# Matching a wanted volume per atom within crystals of space group P3m1

This search runs through 13 crystals of space group P3m1 one by one. It stops at a volume per atom of 32.85 Å³, within 0.90 Å³. All calculations use PET-OMat-S in UPET 0.3.1. Below, each candidate appears with its known mean atomic mass.

```
candidate     mean atomic mass (u)
HfTi2CN2                        52
AlInAsP3                        52
Al2Ga3In3Sb8                    99
Si5PbC6                         35
Al4Ni2Ru2Mo                     58
Y3Al2GaN6                       40
Hg2Pb4SeS5                     122
GaInAsN                         68
Mg8Te3Se4S                      58
B3P2N                           18
Ti2Al9Ni2Cu2                    39
VSiSnC                          52
CoNiIr                         103
```

The choice is guided by earlier results for crystals of space group P3m1. There, a higher mean atomic mass usually means a larger volume per atom.

Candidate one is Ti2Al9Ni2Cu2. Result: 15.66 Å³. The value lies below the target. A candidate with a higher mean atomic mass is needed. CoNiIr, at 103 u, gives 12.42 Å³. Against expectation, CoNiIr moved the result away from the target. The mean atomic mass does not explain everything. Since the result was too low, the next candidate was chosen with a higher mean atomic mass. This was Hg2Pb4SeS5 (122 u), which gave 33.46 Å³. This crystal fits the requirement. No further candidates are needed.